Here is a search problem. Which of these 14 crystals that contain nitrogen has a density of 7.0 g/cm³ to within 0.3 g/cm³? We answer it with VASP at the PBEsol level, one candidate after another.

The candidates and their known mean atomic mass are as follows.

| candidate | structure | mean atomic mass (u) |
|---|---|---|
| SiGeSnN4 | Cc | 39.4 |
| LaZrN2 | R-3m | 64.5 |
| TiVMoN3 | Imm2 | 39.5 |
| HfMoN2 | Pnnm | 75.6 |
| ZnBeGe2N4 | I-4 | 34.5 |
| ZrTaNb2N4 | R-3m | 64.3 |
| Zr3HfNbN5 | Imm2 | 61.5 |
| Zr2Nb2MoN5 | R3m | 53.4 |
| ScAl2N3 | I-4m2 | 23.5 |
| Al3Ga3PN5 | P3m1 | 32.6 |
| B4AsN3 | Pmm2 | 20.0 |
| Mn2Fe2N | Cmmm | 47.1 |
| HfTi2V2N5 | R-3m | 44.6 |
| Al2AsN | F-43m | 35.7 |

Among crystals that contain nitrogen, a higher mean atomic mass has mostly gone with a higher density in earlier results, which tells us where to look.

Our first calculation is for LaZrN2, and it gives a density of 7.5 g/cm³. That's above the target. Next is Zr3HfNbN5, whose mean atomic mass is lower at 61.5 u, and it gives 8.9 g/cm³. So Zr3HfNbN5 did not behave as the rule of thumb predicts. The mean atomic mass does not tell the whole story, but we continue the search. Since the result exceeds the target, the next candidate has a lower mean atomic mass. This is Mn2Fe2N (47.1 u), which gives 8.0 g/cm³. The last two results define a straight line that meets the target at a mean atomic mass of around 31.1 u. The nearest remaining crystal is Al3Ga3PN5 (32.6 u), which gives 4.4 g/cm³. Drawing a straight line through the last two points, we expect the target near a mean atomic mass of 43.1 u. The closest candidate left is HfTi2V2N5, at 44.6 u. Its result is 7.9 g/cm³. A straight line through the last two results puts the target at a mean atomic mass of about 41.5 u. Of the remaining candidates, TiVMoN3 comes nearest (39.5 u), and it gives 7.1 g/cm³. That matches the target of 7.0 g/cm³, so the search ends with this crystal.